One at a time, 12 crystals of three elements are calculated with LDA in SIESTA until one has a mean nearest-neighbour distance of 2.445 Å, within 0.020 Å.

Known values of mean atomic mass for the candidates:

```
candidate                  mean atomic mass (u)
ScAgO2 (R-3m)                             46.21
TiSnS4 (P2/m)                             49.14
ZnAl2S4 (spinel)                          35.37
TiNbB2 (P4/mmm)                           40.60
CaMg3Se4 (Pm-3m)                          53.61
TiNbN2 (P4/mmm)                           42.20
TaReS4 (P-6m2)                            82.57
InBN2 (R32)                               38.41
BaZrO3 (cubic perovskite)                 55.31
V2AlC (P6_3/mmc)                          35.22
PdPtSi (P-62m)                           109.86
VPtS4 (P2/m)                              62.38
```

In earlier results for crystals of three elements, mean atomic mass and mean nearest-neighbour distance mostly rise together, a higher mean atomic mass coming with a larger mean nearest-neighbour distance. The next candidate is chosen accordingly.

1. Calculated first, TaReS4 gives 2.408 Å.
2. Too low. Moving to a higher mean atomic mass, the next candidate is PdPtSi (109.86 u), which yields 2.425 Å.

PdPtSi meets the target with 2.425 Å, after two runs.